## Matching a target in-plane stress in ZrTiSi4 (F222) through the biaxial strain in the (010) plane

The question is at which biaxial strain in the (010) plane the in-plane stress of ZrTiSi4 (F222) reaches −6.642 GPa, within 0.600 GPa. I answered it with calculations using PBE in CP2K. Runs were only possible at -1.6, -0.8, +0.8 and +1.6 %, so the answer is limited to those points.

A first run at −0.8 % yields −3.321 GPa. The value so far is too high. Since more stretching needs more tensile stress, the next setting to try is −1.6 %, which gave −6.913 GPa. That matches −6.642 GPa within tolerance, so the search is done. Exactly −6.642 GPa would fall at about −1.540 %, interpolated between the runs.